# Choosing the biaxial strain in the (0001) plane for a set band gap in AlB2PN2 (P3m1)

The question is which biaxial strain in the (0001) plane brings the band gap of AlB2PN2 (P3m1) to 1.277 eV within 0.040 eV. It is answered by runs with PBE0 in VASP. The crystal structures used here were relaxed beforehand with r2SCAN. Runs are possible only at -1.5, -0.75, 0, +0.75 and +1.5 %.

The search starts at 0 %. The result is 1.555 eV.

The result lies above the target. The direction is not yet known from a single run. A second run at +1.5 % gives 1.818 eV.

By a straight line through the last two results, the target lies at about -1.59 %. The nearest setting available is -1.5 %. There the result is 1.203 eV.

The runs at -1.5 % and 0 % bracket the target. The next run is at -0.75 %, which lies between the two. It gives 1.399 eV.

The search ends without a match. Between the neighbouring settings -1.5 % and -0.75 %, the results bracket 1.277 eV. Neither is close enough. The best is -1.5 %, with 1.203 eV. A straight line puts the target at about -1.22 %.